Calculations in LAMMPS 22 Jul 2025 with Stillinger-Weber are used here. They should find the shear strain between [001] and [010] at which CdHgTeSe (Pmm2) reaches a mean nearest-neighbour distance of 2.681 Å, within 0.001 Å. Only a limited set of settings is available. It consists of 0, +1.8, +3.6 and +5.4 %.

We start at +1.8 %. The result is 2.675 Å. This falls short of the target. A single point cannot show the way. At 0 %, the second run gives 2.681 Å. This is within the tolerance. The search ends.